## Search over biaxial strain in the (0001) plane for a chosen maximum zone-centre phonon frequency without LO shift of MgAl2Se2S2 (R-3m)

I want the biaxial strain in the (0001) plane that brings the maximum zone-centre phonon frequency without LO shift of MgAl2Se2S2 (R-3m) to 586.88 cm⁻¹, within 0.60 cm⁻¹, and I find it through PBE+D3(BJ) calculations in VASP. The workflow only runs at a fixed set of settings, so I can choose among -2.4, -1.6, -0.8 and 0 % and no other values.

At 0 %, the first calculation yields 575.76 cm⁻¹.
Because the first run, at the end of the range, gave a value that was too low, I could only move in one direction. I chose -1.6 % and obtained 583.04 cm⁻¹.
Drawing a straight line through the last two points, I expect the target at about -2.44 %. The run at -2.4 %, the nearest setting, gives 586.79 cm⁻¹.
That is within the tolerance, so the search stops here.